Search among crystals of two elements for a target effective hole mass

Calculations with rev-vdW-DF2 in CP2K 2026.2 are run on 12 crystals of two elements, one after the other, until one has an effective hole mass of 2.65 mₑ within 0.10 mₑ. Earlier calculations provide the minimum direct gap for all candidates. They are listed here.

| candidate | minimum direct gap (eV) |
|---|---|
| NaN3 (C2/m) | 4.4 |
| SiO2 (I4/mcm) | 5.2 |
| Si2Sn (Imm2) | 0.8 |
| SiGe2 (I-4m2) | 0.6 |
| SiS2 (Ibam) | 2.9 |
| MgF2 (fluorite) | 6.9 |
| TiO2 (rutile) | 1.8 |
| BaSe3 (P4/mbm) | 1.0 |
| CaSe (rock salt) | 2.9 |
| InCl (I4/mmm) | 1.6 |
| MoO3 (Pnma) | 2.6 |
| SiSe2 (C222_1) | 1.7 |

In earlier results for crystals of two elements, minimum direct gap and effective hole mass mostly rise together. We pick candidates with this in mind.

First candidate: SiSe2. Result: 1.71 mₑ.

This is too low. A crystal with a larger minimum direct gap is next: SiS2, with 2.9 eV. It gives 1.54 mₑ.

SiS2 did not follow the expected trend. Its result moved away from the target, so the minimum direct gap does not explain everything. The search continues. To bring the value up, a crystal with a larger minimum direct gap is chosen. This is NaN3 (4.4 eV), which gives 2.32 mₑ.

A straight line through the last two results puts the target at a minimum direct gap of about 5.0 eV. Of those left, SiO2 is nearest, with 5.2 eV. It gives 2.66 mₑ.

This crystal matches the target. No further candidates are needed.